# Finding a crystal with the wanted minimum direct gap among crystals of space group R32

Among 12 crystals of space group R32, we look for a minimum direct gap of 3.12 eV, within 0.10 eV. One candidate at a time, PBEsol calculations in Quantum ESPRESSO 7.5 give the minimum direct gap. We take the structures from an earlier relaxation with PBE. The following table gives the mean atomic mass, known in advance, for each candidate.

| candidate | mean atomic mass (u) |
|---|---|
| ZrAl2PbO6 | 44.84 |
| LaIn3B4O12 | 35.93 |
| SrZrAl2O6 | 32.88 |
| BaZrAl2O6 | 37.85 |
| SrGeO3 | 41.65 |
| CaZrAl2O6 | 28.13 |
| SrHfAl2O6 | 41.61 |
| GeO2 | 34.88 |
| SiO2 | 20.03 |
| MgZrAl2O6 | 26.55 |
| LaGa3B4O12 | 29.17 |
| SrAl2SnO6 | 35.63 |

Earlier results for crystals of space group R32 show that those with a higher mean atomic mass mostly have a smaller minimum direct gap. We use this to guide the choice.

1. Our first calculation, for SrZrAl2O6, yields 3.50 eV.
2. Since the value is too high, we try GeO2, which has a higher mean atomic mass (34.88 u). It gives 3.13 eV.

The search therefore ends with this crystal as the one we are looking for.